**Searching crystals that contain scandium for a target effective electron mass**

This part of the data set looks for a crystal among 14 crystals that contain scandium whose effective electron mass is 0.81 mₑ, to within 0.03 mₑ. Candidates are calculated one after the other with rSCAN in VASP. The geometries come from an earlier relaxation with r2SCAN and were kept as they were for the present calculations. For each candidate, the minimum direct gap is already available from earlier calculations and is collected in the table that follows.

| candidate | structure | minimum direct gap (eV) |
|---|---|---|
| YScAlInN4 | Cm | 2.17 |
| ScAl2In3N6 | C2 | 2.50 |
| YScInN3 | Imm2 | 1.97 |
| YSc4GaN6 | Cm | 0.90 |
| La2ScInO6 | R3 | 4.95 |
| Sc4HfSi2GeO14 | Cm | 4.99 |
| Sc3In2N5 | Immm | 1.47 |
| ScAl2InO6 | R3 | 4.17 |
| YSc4AlN6 | Cm | 0.82 |
| ScIn5N6 | R3 | 0.92 |
| Y2ScInO6 | R3 | 4.61 |
| ScGa2InO6 | R3 | 3.63 |
| LaScO3 | C2/m | 3.56 |
| YScGaN3 | Imm2 | 2.02 |

Earlier results for crystals that contain scandium show that those with a larger minimum direct gap mostly have a larger effective electron mass, and this guided the choice of candidates. A first calculation, for ScGa2InO6, returns 0.31 mₑ. The result is too low. A crystal with a larger minimum direct gap is chosen next, namely La2ScInO6, with 4.95 eV, and the calculation gives 0.93 mₑ. A linear estimate from the last two results suggests a minimum direct gap of about 4.69 eV. Among the crystals not yet calculated, Y2ScInO6 is the closest, at 4.61 eV, and its result is 0.49 mₑ. The search therefore closed without finding a suitable crystal. Both the rule that guided it and the values obtained so far suggest a minimum direct gap between 4.61 eV and 4.95 eV, yet none of the candidates still untried lies within those bounds. The value for La2ScInO6, 0.93 mₑ, was the closest one reached.